**Search over thickness of a film with (111) faces for a target density of states near the Fermi level in Co (fcc)**

Which thickness of a film with (111) faces gives Co (fcc) a density of states near the Fermi level of 1.16 states/eV per atom, within 0.01 states/eV per atom? Runs with LDA in FLEUR MaX-R8.1 are used to find it. Before these calculations, all structures had been relaxed with PBEsol. Runs are available only at 6, 10, 14 and 18 Å.

At 10 Å, the first run gives 1.19 states/eV per atom. This lies above the target. A single run cannot show the trend, so the next run is at 14 Å. The result is 1.16 states/eV per atom. This is within the tolerance of the target, so the search stops.